A search of films with (11-20) faces for a chosen ionisation energy

The aim is to identify, among 13 films with (11-20) faces, a crystal with an ionisation energy of 6.60 eV within 0.10 eV, calculating the ionisation energy of one candidate after another with r2SCAN in the unnamed code. The following table gives, for each candidate, the band gap obtained in earlier calculations.

| candidate | crystal structure | film | band gap (eV) |
|---|---|---|---|
| ZnSiO3(11-20) | R-3 | 4.8 Å | 3.4 |
| Cd5SeS4(11-20) | R3m | 6.2 Å | 2.1 |
| In5Sb2AsP2(11-20) | R3m | 8.7 Å | 1.2 |
| GaInS3(11-20) | R3c | 12.7 Å | 1.8 |
| YAl6In2N9(11-20) | – | 10 Å, Y at the surface | 1.9 |
| ScAlGaN3(11-20) | P3m1 | 9.7 Å | 2.3 |
| BaSb2O6(11-20) | P-31m | 5.4 Å | 3.3 |
| GaCuO2(11-20) | R-3m | 4.5 Å | 0.9 |
| ZnHgTeSe(11-20) | P3m1 | 4.3 Å | 2.4 |
| Cs4CdAsP(11-20) | R3m | 6.2 Å | 0.7 |
| CdSnO3(11-20) | R3c | 5.5 Å | 1.5 |
| Al4SbAsP2(11-20) | R3m | 8.1 Å | 1.2 |
| ZnInAsTe(11-20) | R3m | 10.7 Å | 1.1 |

The choice is guided by earlier results for films with (11-20) faces, in which the band gap and the ionisation energy mostly rise together.

Starting with GaInS3(11-20), the calculation gives 6.93 eV. Since the result lies above the target, the next candidate should have a smaller band gap. The crystal CdSnO3(11-20), with 1.5 eV, gives 6.54 eV. This meets the target of 6.60 eV within the tolerance, so this crystal is the match, after two runs.